The question is at which biaxial strain in the (001) plane the mean nearest-neighbour distance of Ni3Sn4 (C2/m) reaches 2.5597 Å, within 0.0007 Å. Calculations with PET-OMAD-S in UPET 0.3.1 are used to answer it. Runs can be carried out at -0.5, 0, +0.5 and +1 %, and at no other setting.

The initial run is made at 0 % and gives 2.5655 Å.

Because stretching a crystal usually moves its atoms apart, the search can respond to a value that is too high in a definite way. It continues with -0.5 %. That run gives 2.5598 Å.

With this value the target is reached within the tolerance. The search is complete.